Calculations with rigid-ion Morse in LAMMPS serve to find the biaxial strain in the (100) plane that brings the density of Zr2SiGeO8 (I-4) to 5.485 g/cm³, to within 0.010 g/cm³. Calculations are available only at -2, -1, 0, +1 and +2 %, so the answer must be chosen from these settings.

Starting at 0 % gives 5.552 g/cm³.

Because stretching a crystal usually lowers its density, a value that is too high calls for a move to +2 %. That setting gives 5.416 g/cm³.

A straight line through the last two runs reaches the target near +1.0 %. The nearest available setting, +1 %, gives 5.483 g/cm³.

With this result inside the tolerance, the search stops.